Here the question was which of 14 films with (110) faces reaches an ionisation energy of 5.850 eV, to within 0.200 eV. The candidates were done one after another with r2SCAN+D3(BJ)-ATM in the unnamed plane-wave code. Previous calculations provide the mean nearest-neighbour distance of all candidates, as follows:

```
candidate      crystal structure                    film  mean nearest-neighbour distance (Å)
CuBSe2(110)                I-42d                   7.4 Å                                2.102
K2O(110)            antifluorite                   4.5 Å                                2.562
BSbO4(110)              I4_1/amd                   4.4 Å                                1.599
InAgSe2(110)               I-42d                   6.4 Å                                2.554
GeO2(110)                 rutile                   9.4 Å                                1.839
K2NaAlF6(110)              Fm-3m                   8.6 Å                                2.016
Sc3InN4(110)              P4/mmm                   9.1 Å                                2.200
Rb2Se(110)          antifluorite                  17.2 Å                                3.412
Ca2Ge3O8(110)               C2/m                  15.4 Å                                1.891
ScAlN2(110)               P4/mmm                  15.0 Å                                2.093
SnO2(110)                   Pbcn                   7.3 Å                                1.997
YSc4InN6(110)                  –  9 Å, In at the surface                                2.227
MoO2(110)               fluorite                   8.7 Å                                2.062
Cs2PtBr6(110)              Fm-3m                   7.5 Å                                2.753
```

The choice is guided by earlier results for films with (110) faces: in those, a larger mean nearest-neighbour distance mostly came with a lower ionisation energy.

Starting with SnO2(110), the calculated ionisation energy is 7.593 eV.

The result is above the target. I therefore moved to a crystal with a larger mean nearest-neighbour distance, namely InAgSe2(110) (2.554 Å), which gives 5.887 eV.

This is close enough to the target of 5.850 eV, so the search ends here, after two runs.